SevenNet 0.13.0 calculations with SevenNet-l3i5 guide the search. The target is a lattice parameter a of 6.323 Å for In3SbAs2 (I-4m2), within 0.020 Å. We vary the share of In replaced by Al. Only a fixed set of settings is available: 0, 16.7, 66.7, 83.3 and 100 %.

We start at 100 %. The result is 5.902 Å. With the first run placed at the extreme end of the range and its result too low, the search could only move in one direction. 66.7 % was therefore tried next, giving 6.060 Å. A straight line through the last two runs reaches the target at about 11 %. The nearest available setting is 16.7 %. It gives 6.233 Å. The direction is right, the step too short. At 0 % the result is 6.314 Å. This is close enough. We end the search here.